Aim: the biaxial strain in the (110) plane that brings the maximum atomic spin moment of Mn2Co2N (P4/mmm) to 1.791 μB, within 0.010 μB. Method: WC in FLEUR. I took the crystal structures from a previous relaxation with PBEsol. The set of settings I can compute is fixed to -2, -1, 0, +1 and +2 %, and no other setting can be checked.

I begin with a run at −2 % and obtain 1.605 μB.
The first run, at the extreme end of the available settings, gave a result that was too low, so only the settings on one side of it remain. I continue with −1 %, which gives 1.649 μB.
I estimate the target at about +2.2 % with a straight line through the previous two runs. Running at +2 %, the nearest setting, I obtain 1.875 μB.
The linear estimate from the last two runs is about +0.9 %. The closest setting is +1 %. It gives 1.787 μB.
With this the target is met, and I close the search after four runs.